At which biaxial strain in the (001) plane does the density of SnO2 (rutile) reach 6.92 g/cm³, within 0.02 g/cm³? Calculations with PBEsol+D3 in SIESTA 5.4.2 are used to find it. Calculations are limited to -3, -2, -1 and 0 %.

The first run, at -1 %, gives 6.79 g/cm³.

Value too low. The correction follows from the fact that stretching a crystal usually lowers its density, so -2 % is run next and gives 6.87 g/cm³.

From the last two runs, a linear estimate gives roughly -2.6 %. The closest setting that can be used is -3 %. It yields 6.95 g/cm³.

-3 % and -2 % are adjacent and their results straddle 6.92 g/cm³. Neither is close enough. -3 % gives the smaller deviation, with 6.95 g/cm³. On a straight line, 6.92 g/cm³ would be reached at about -2.6 %.